Which value of the share of Se replaced by S gives CdSe (zinc blende) the wanted bulk modulus

The aim was a bulk modulus of 57.97 GPa for CdSe (zinc blende), within 0.50 GPa, by varying the share of Se replaced by S. Calculations used r2SCAN in VASP 6.6.1. Only 0, 25, 50, 75 and 100 % are available as settings for the runs.

We started at 100 %. This gives 61.00 GPa. The result of the first run was too high. That run used a setting at the end of the range, so only one side was left to search. With 75 %, the value was 57.88 GPa. The result is close enough to 57.97 GPa, so no further runs were needed. From interpolation between the runs, we estimate that 57.97 GPa is met exactly at about 75.7 %.